At which biaxial strain in the (0001) plane does the volume per atom of SiC (P3m1) attain 10.89 Å³, within a tolerance of 0.03 Å³? This question is addressed by PET-OMat-S calculations in UPET 0.3.1. The available runs are restricted to settings of 0, +1, +2 and +3 %.

The search starts at 0 % and returns 10.48 Å³.

The value obtained so far is too low. Since stretching a crystal usually gives it more volume, the next run used +2 %, which gave 10.87 Å³. This falls within the tolerance, and the search is accordingly concluded.